## Which of the crystals that contain lead reaches a chosen volume per atom

Using PET-OMAD-S in UPET 0.3.1, we calculate the volume per atom of 12 crystals that contain lead one after the other until one reaches 30.1 Å³ within 0.7 Å³. The following table lists the mean atomic mass of each candidate, which is known beforehand.

```
candidate,mean atomic mass (u)
ZnPb3Se4 (P3m1),125
Sn2Pb2SeS3 (Fmm2),103
Cs2SnPbI6 (P4/m),135
PbBi (P4/mmm),208
ZrAl2PbO6 (P4/mmm),45
ZnPdPb8 (P2/c),183
Ba2ZrPbO6 (P4/mmm),67
SiGe2Pb (P3m1),95
GeSnPb3C3 (Cm),106
NbPbS2 (P6_3/mmc),91
BaHf2PbO6 (P4/mmm),80
Cd2Pb2TeSe2S (Pc),120
```

Within crystals that contain lead, a crystal with a higher mean atomic mass mostly also has a larger volume per atom, according to earlier results. The choice of the next candidate rests on this.

The search starts with ZnPdPb8. Its volume per atom is 27.6 Å³. The value lies below the target. We therefore choose PbBi, with a higher mean atomic mass of 208 u, and obtain 30.2 Å³. The crystal therefore satisfies the condition, and the search stops here.